At what biaxial strain in the (001) plane does the in-plane stress of Zr3HfO8 (Amm2) reach −9.94 GPa, to within 2.00 GPa? This is answered with a series of PBEsol calculations in VASP. Runs are possible at -3, -1.5, +1.5 and +3 % and at no other setting.

We start at +3 %, which gives 15.73 GPa. Because more stretching needs more tensile stress and the current value is too high, the workflow selects −1.5 % as the next setting. It returns −9.14 GPa. That is within the tolerance of the target value, and no further runs are needed.